# Adjusting share of Al replaced by Sn to reach a chosen lattice parameter c in Al3Cu2 (P-3m1)

Aim of this series: the share of Al replaced by Sn giving Al3Cu2 (P-3m1) a lattice parameter c of 5.372 Å within 0.020 Å, found from runs with PBE in GPAW. Only the settings 0, 5.56, 11.11 and 16.67 % were available for runs.

A first calculation at 0 % gave 5.053 Å. The result of the first run, made at an end of the range of settings, was too low. That left only the settings on one side. 11.11 % was tried next and gave 5.201 Å. Still short of the target after a step in the right direction, so the setting was moved on to 16.67 %. Result: 5.365 Å. The result lay within the tolerance, so the search stopped there.